### Which of the crystals that contain oxygen meets a target effective electron mass?

Which of 8 crystals that contain oxygen has an effective electron mass of 1.092 mₑ, within 0.010 mₑ? To answer this, the effective electron mass is calculated candidate by candidate at the PBEsol level using VASP 6.6.1. Earlier calculations provide the band gap for every candidate, as summarised in the following table.

```
candidate,structure,band gap (eV)
Ca2AuBrO2,R-3m,2.8
Li8S3O,Pm-3m,2.9
NaPTeH2O3,Cm,2.8
LiAlC2O6,R-3,4.6
MgZn2CdSn2O8,C2/m,0.5
LuHfNO2,Pmma,1.0
MgGa4CdO8,F-43m,2.3
Mg6ZnCdO8,P4/mmm,1.3
```

Earlier results for crystals that contain oxygen indicate that those with a larger band gap mostly also have a larger effective electron mass, and this trend guides the choice of candidates.

The initial calculation, for MgZn2CdSn2O8, returns an effective electron mass of 0.186 mₑ. The result is below the target, so LiAlC2O6, with a larger band gap of 4.6 eV, is calculated next and gives 1.091 mₑ. This crystal thus satisfies the target, and the search ends after two runs in total.